Finding the biaxial strain in the (0001) plane that gives Mo2SeS3 (P-3m1) a chosen density

For Mo2SeS3 (P-3m1), the question is which biaxial strain in the (0001) plane gives a density of 5.511 g/cm³, with a tolerance of 0.010 g/cm³. The runs use PBE+D3(BJ) in VASP. Calculations are available only at 0, +1, +2 and +3 %.

A first run at 0 % yields 5.687 g/cm³. The value found up to this point is too high. Stretching a crystal usually lowers its density, so the search moves to +1 %, where the result is 5.596 g/cm³. The last two runs, joined by a straight line, point to about +1.9 %. The nearest setting on offer is +2 %. It gives 5.505 g/cm³. That is close enough to the target of 5.511 g/cm³, and the search stops here.